## Screening crystals of space group Cmc2_1 by volume per atom

The target is a volume per atom of 14.219 Å³, with a tolerance of 0.700 Å³. We compute candidates from 13 crystals of space group Cmc2_1 one after the other, using HSE06 in the unnamed plane-wave code.

The candidates and their known mean atomic mass are:

| candidate | mean atomic mass (u) |
|---|---|
| Ga3SbN2 | 60 |
| Ga3PN2 | 45 |
| CdHg2Se2S | 117 |
| Cu2GeSe2S | 65 |
| Mg2ZnSe2S | 51 |
| Mg2CdSeS2 | 51 |
| YTaO4 | 56 |
| Ga3AsN2 | 52 |
| Ag2SiTe3 | 104 |
| Ge2Sb2O | 81 |
| Ag2SnTe2Se | 111 |
| Ba2MgAs2 | 90 |
| MgZrTiO5 | 30 |

The choice follows a trend seen in earlier results for crystals of space group Cmc2_1. Those with a higher mean atomic mass mostly also have a larger volume per atom.

The search opens with MgZrTiO5. Its volume per atom is 12.326 Å³. Since the result is too low, we go to a higher mean atomic mass: Mg2ZnSe2S, at 51 u, gives 24.043 Å³. Too high. Next comes Ga3PN2, with a lower mean atomic mass of 45 u. We obtain 13.858 Å³. This crystal matches the target of 14.219 Å³, and the search stops after three runs.